Finding the pressure at which ScAl2 (cubic Laves) reaches a target density

The density of ScAl2 (cubic Laves) is to reach 3.110 g/cm³, within 0.010 g/cm³, by a suitable choice of pressure. Calculations with PET-OMat-S in UPET 0.3.1 find it. We may compute the crystal at 0, 3, 6 and 9 GPa and at no other setting.

We begin at 9 GPa and obtain 3.279 g/cm³. With the value too high and given that pressure raises the density, the search moves to 6 GPa. Result: 3.196 g/cm³.

A straight line through the last two runs reaches the target at about 2.9 GPa. The nearest available setting is 3 GPa, which gives 3.106 g/cm³. This lies within the tolerance, so the search ends after three runs.